We want the pressure that brings the lattice parameter c of TaNbO4 (Cmmm) to 2.8776 Å, with a tolerance of 0.0040 Å. To find it, we run calculations with SevenNet-0 in SevenNet 0.13.0 at several settings. The available settings are limited to 0, 3, 6, 9 and 12 GPa.

The first run, at 0 GPa, gives 2.9378 Å.

The value so far is too high. Since pressure usually shortens the lattice parameters, the next setting should be 3 GPa. It gives 2.9165 Å.

Using a linear estimate through the last two points gives about 8.5 GPa. The nearest setting is 9 GPa, and there the value is 2.8787 Å.

This meets the target of 2.8776 Å within the tolerance, which took three runs in all.